Among 12 crystals that contain nitrogen, the workflow seeks one with a minimum direct gap within 0.20 eV of 2.78 eV, calculating the minimum direct gap with r2SCAN in the unnamed plane-wave code for one candidate at a time. Crystal structures come from a prior relaxation with PBEsol.

The mean atomic mass of each candidate is already known:

\begin{tabular}{lrr}
\hline
candidate & structure & mean atomic mass (u) \\
\hline
Sc3InN4 & R-3m & 38 \\
Si3N4 & I-43d & 20 \\
Y3ScGa2N6 & Cm & 45 \\
Sc2InN3 & P-3m1 & 41 \\
Sn3N4 & P6\_3/m & 59 \\
Sc2Ga2SbN5 & I-4m2 & 42 \\
Zr3Si3N8 & P-6 & 34 \\
Si3N4 & P31c & 20 \\
Ga3In2AsN4 & P1 & 57 \\
HfSi3Ge2N8 & Pm & 37 \\
MnSiN2 & Pna2\_1 & 28 \\
Sc3Al2GaN6 & C2/m & 29 \\
\hline
\end{tabular}

Within crystals that contain nitrogen, candidates with a higher mean atomic mass have mostly shown a smaller minimum direct gap in earlier results, which directs the selection. The search starts with Ga3In2AsN4, whose minimum direct gap comes out as 0.60 eV. Too low. A candidate with a lower mean atomic mass is next, Sc2InN3 (41 u), which gives 1.92 eV. A straight line through the last two results puts the target at a mean atomic mass of about 31 u. Of the remaining candidates, Sc3Al2GaN6 comes nearest (29 u) and gives 1.19 eV. The step to Sc3Al2GaN6 led away from the target, which shows that mean atomic mass is only a rough guide. The search proceeds. Next, with a lower mean atomic mass: Si3N4 (P31c) (20 u), giving 5.37 eV. Linear estimate: mean atomic mass of about 26 u. Nearest remaining candidate: MnSiN2 (28 u), giving 2.67 eV. With this crystal the target 2.78 eV is met, and the search ends after five runs.